The search covers 14 crystals of two elements, with the goal of a maximum zone-centre phonon frequency without LO shift of 480.57 cm⁻¹ to within 20.00 cm⁻¹. Candidates are calculated one by one with PBEsol as implemented in VASP.

Values of the mean nearest-neighbour distance for the candidates are known from earlier calculations and are collected below.

| candidate | structure | mean nearest-neighbour distance (Å) |
|---|---|---|
| FeP | NiAs type | 2.26 |
| WMo3 | P4/mmm | 2.72 |
| LaCu | Pnma | 2.76 |
| AuHg | NiAs type | 2.78 |
| Ag3Bi | Pmm2 | 2.92 |
| ReW3 | P4_2/mmc | 2.57 |
| Ta2Se5 | Pmmn | 2.38 |
| PdSe | NiAs type | 2.62 |
| PtGe | Pnma | 2.49 |
| SbSe3 | P4/mmm | 2.81 |
| SiS2 | P6_222 | 2.14 |
| Ag3Hg | Cu3Au type | 2.92 |
| Sc2O3 | C2/m | 2.03 |
| HgSn2 | fluorite | 3.02 |

The choice is guided by earlier results for crystals of two elements, in which a larger mean nearest-neighbour distance was mostly accompanied by a lower maximum zone-centre phonon frequency without LO shift. The search begins with WMo3, and the calculation gives 251.51 cm⁻¹. The value falls short of the target. The next choice is Ta2Se5, which has a smaller mean nearest-neighbour distance of 2.38 Å, and the calculation gives 344.78 cm⁻¹. Because the last result is too low, the search moves to a crystal with a smaller mean nearest-neighbour distance, namely SiS2 (2.14 Å). The result is 568.59 cm⁻¹. A linear estimate from the last two results suggests a mean nearest-neighbour distance of roughly 2.23 Å. The closest remaining candidate is FeP (2.26 Å), which yields 371.21 cm⁻¹. The interval from 2.14 Å to 2.26 Å is where, according to the results and the guiding rule, the mean nearest-neighbour distance of the wanted crystal should lie. None of the candidates not yet computed falls inside it, and the search therefore ended without a result. Its closest approach was SiS2, at 568.59 cm⁻¹.